At what strain along [001] under uniaxial stress does the density of HfPtGe (half-Heusler) reach 12.97 g/cm³, within 0.01 g/cm³? Calculations with PBEsol in GPAW 26.7.0 answer the question. The calculations could be run only at 0, +0.8, +1.6 and +2.4 %.

The first run, at 0 %, gives 13.00 g/cm³. So far the value is too high. Physics tells us that stretching a crystal usually lowers its density. That points the search toward +0.8 %. The run there gives 12.97 g/cm³. It lies within the tolerance of the target. No further run is needed.